Using PBEsol in VASP, I look for the pressure at which the longitudinal speed of sound of AlPt (P2_13) equals 5.10 km/s, within 0.02 km/s. You can choose among 0, 2.5, 5 and 7.5 GPa, since these are the settings at which runs can be done.

At 0 GPa, the first result is 4.94 km/s. My first run already used a setting at one end of the range, and its value came out too low. That leaves only settings on one side, so I try 5 GPa next. It gives 5.13 km/s. Since 0 GPa and 5 GPa bracket the target, my next run is at 2.5 GPa, in between. It yields 5.04 km/s. The target of 5.10 km/s falls between the results of the neighbouring settings 2.5 GPa and 5 GPa, and neither lies within the tolerance. So I end without a match and note 5 GPa as the closest, with 5.13 km/s. Drawing a straight line between the two results, I estimate about 4.2 GPa.